This part of the work searches over strain along [001] under uniaxial stress for SiGe5N8 (Pm) until its minimum direct gap matches 3.928 eV to within 0.007 eV, using mBJ calculations in VASP 6.6.1. The crystal structures were relaxed beforehand with r2SCAN. We can carry out the calculations at -0.75, 0, +0.75 and +1.5 %, and at no other settings.

The first run, at 0 %, gives 3.977 eV. That is too high, and one run doesn't tell us which way to go, so we tried -0.75 % next. It gives 4.017 eV. A straight line through the last two runs reaches the target at about +0.92 %. The nearest setting we can use is +0.75 %, which gives 3.928 eV. This is close enough to the target of 3.928 eV, and we stop after three runs.

Below is the complete list of runs, kept in the order they were made.

```
strain (%)  minimum direct gap (eV)
0                             3.977
-0.75                         4.017
0.75                          3.928
```